Screening crystals of space group P-3m1 by density

9 crystals of space group P-3m1 are candidates. Target density: 3.872 g/cm³, within 0.200 g/cm³. Each is calculated in turn with PBEsol in GPAW. Mean atomic mass, already known, for each candidate:

```
candidate,mean atomic mass (u)
CdSn2S3,74.33
ScIn2N3,52.77
Hf3Ti3Al6C10,43.69
HfTi2CN2,52.37
AlCu2Ru,63.79
CsNaSeO4,42.70
Hf5TaC4,112.14
Al2FeCo3,47.77
Hf3Fe6Sn2C,93.33
```

Earlier results for crystals of space group P-3m1 show that those with a higher mean atomic mass mostly have a higher density. This guides the choice.

Beginning with Hf5TaC4, the result is 12.773 g/cm³. To bring the result down, CsNaSeO4 was tried, having a lower mean atomic mass of 42.70 u. It gives 3.970 g/cm³. It is within tolerance, so this is the crystal sought.